Target: density of Cd2SeS (P3m1) at 5.11 g/cm³ ± 0.01 g/cm³. Variable: pressure. Method SevenNet-l3i5, program SevenNet 0.13.0. Runs are available only at 0, 0.5, 1, 1.5 and 2 GPa.

Run 1, at 0 GPa: 4.97 g/cm³. The result is too low, and pressure raises the density. That points to 0.5 GPa, which was run next and gives 5.02 g/cm³. A line through the last two results gives about 1.40 GPa. Nearest setting is 1.5 GPa, result 5.11 g/cm³. This is within the tolerance around the target of 5.11 g/cm³, so the search ends here after three runs.